## Search for a specified bulk modulus among crystals that contain aluminium

Which of 15 crystals that contain aluminium has a bulk modulus of 67 GPa, to within 6 GPa? To answer this, the bulk modulus is calculated for individual candidates in turn, using CHGNet 0.3.0 in the chgnet package.

Earlier calculations provide the mean nearest-neighbour distance for each candidate. These values are given in the following table.

```
candidate             mean nearest-neighbour distance (Å)
Al3InP4 (P-43m)                                      2.41
Al2Au (antifluorite)                                 2.62
Al3WMo2O12 (C2/m)                                    1.94
AlCoAgO3 (Imm2)                                      1.99
AlInP2 (P-4m2)                                       2.43
GaAlP2 (P-4m2)                                       2.38
Al2O3 (R3m)                                          1.88
AlIn3N4 (R3m)                                        2.07
InAlN2 (Pmn2_1)                                      1.97
GaAlSb2 (P-4m2)                                      2.68
AlGaIn2N4 (Pm)                                       1.98
AlN (wurtzite)                                       1.90
AlN (rock salt)                                      2.03
Al2O3 (R-3c)                                         1.88
InAlN2 (P3m1)                                        1.97
```

For crystals that contain aluminium, earlier results indicate that the bulk modulus is mostly lower where the mean nearest-neighbour distance is larger. This trend is used to select the next candidate.

The first candidate is AlIn3N4, whose bulk modulus comes out as 118 GPa. To lower the result, the next crystal has a larger mean nearest-neighbour distance: GaAlP2, at 2.38 Å. Its calculation gives 74 GPa. Using a linear estimate from the last two results, the target corresponds to a mean nearest-neighbour distance of about 2.43 Å. AlInP2 is closest with 2.43 Å, and its calculation yields 59 GPa. A linear estimate from the last two results places the target near a mean nearest-neighbour distance of 2.40 Å. The closest remaining candidate is Al3InP4, at 2.41 Å. Its result is 68 GPa. This crystal matches the target of 67 GPa within the tolerance. The search ends after four runs.